The question was at which pressure the basal-plane Drude plasma energy of Sn (I4_1/amd) comes to 9.66 eV, within 0.01 eV. We answered it with LDA calculations in SIESTA 5.4.2. Only the settings 0, 1, 2 and 3 GPa can be computed.

We started at 0 GPa and obtained 9.54 eV. Starting at the limit of the range, the first run gave too low a value. The remaining settings all lie on one side of it. Of these, 2 GPa comes next. Its run gives 9.68 eV. The target falls between the values at 0 GPa and 2 GPa. A run at the intermediate setting 1 GPa gave 9.62 eV. No available setting meets the tolerance. The results for 1 GPa and 2 GPa, two adjacent settings, lie on either side of 9.66 eV. The better of these is 2 GPa, giving 9.68 eV. Interpolating linearly between them, the target would be reached at about 1.7 GPa.